### Hafnium vacancies: picking a crystal with the desired defect formation energy

There are 14 hafnium vacancies to choose from, and the goal is a defect formation energy of 2.9 eV within 0.3 eV. Candidates are calculated in turn with MACE-MPA-0 in MACE 0.3.16. Here is the outward shift of the neighbours of each candidate, taken from earlier calculations:

```json
[
  {"candidate": "Hf4BC3", "crystal structure": "Pm-3m", "defect": "Hf vacancy (next to 6 C), cell of 31 atoms", "mean outward shift of neighbours (Å)": 0.110},
  {"candidate": "HfZn2", "crystal structure": "cubic Laves", "defect": "Hf vacancy, cell of 23 atoms", "mean outward shift of neighbours (Å)": -0.012},
  {"candidate": "HfNb3N4", "crystal structure": "P-6m2", "defect": "Hf vacancy, cell of 31 atoms", "mean outward shift of neighbours (Å)": 0.041},
  {"candidate": "ZrHfN2", "crystal structure": "P4/nmm", "defect": "Hf vacancy, cell of 31 atoms", "mean outward shift of neighbours (Å)": 0.087},
  {"candidate": "HfTa2C3", "crystal structure": "P-3m1", "defect": "Hf vacancy, cell of 23 atoms", "mean outward shift of neighbours (Å)": 0.060},
  {"candidate": "ZrHf3C2N2", "crystal structure": "Pmm2", "defect": "Hf vacancy (site 3 of 3), cell of 31 atoms", "mean outward shift of neighbours (Å)": 0.099},
  {"candidate": "HfC", "crystal structure": "I4/mmm", "defect": "Hf vacancy, +0.5% biaxial strain in the (001) plane, cell of 31 atoms", "mean outward shift of neighbours (Å)": 0.091},
  {"candidate": "HfNbN2", "crystal structure": "P-3m1", "defect": "Hf vacancy, cell of 31 atoms", "mean outward shift of neighbours (Å)": 0.058},
  {"candidate": "Hf5Ga3", "crystal structure": "P6_3/mcm", "defect": "Hf vacancy (15-fold site), cell of 31 atoms", "mean outward shift of neighbours (Å)": 0.021},
  {"candidate": "HfTiCrN3", "crystal structure": "Imm2", "defect": "Hf vacancy, cell of 29 atoms", "mean outward shift of neighbours (Å)": 0.047},
  {"candidate": "HfTeS", "crystal structure": "–", "defect": "Hf vacancy, sheet, cell of 35 atoms", "mean outward shift of neighbours (Å)": 0.320},
  {"candidate": "HfNbCN", "crystal structure": "P-6m2", "defect": "Hf vacancy, cell of 31 atoms", "mean outward shift of neighbours (Å)": 0.059},
  {"candidate": "HfAl2", "crystal structure": "P6_3/mmc", "defect": "Hf vacancy, cell of 35 atoms", "mean outward shift of neighbours (Å)": 0.017},
  {"candidate": "HfGe2", "crystal structure": "Cmcm", "defect": "Hf vacancy, cell of 29 atoms", "mean outward shift of neighbours (Å)": -0.079}
]
```

The choice follows a trend seen in earlier results for hafnium vacancies: those with a larger outward shift of the neighbours mostly have a higher defect formation energy as well.

The search begins with the Hf vacancy in HfZn2, which gives 1.2 eV. The last result lies below the target. Going to a larger outward shift of the neighbours, the choice is the Hf vacancy in HfNbN2 with 0.058 Å, giving 2.9 eV. With this result inside the tolerance, the search is complete after two runs.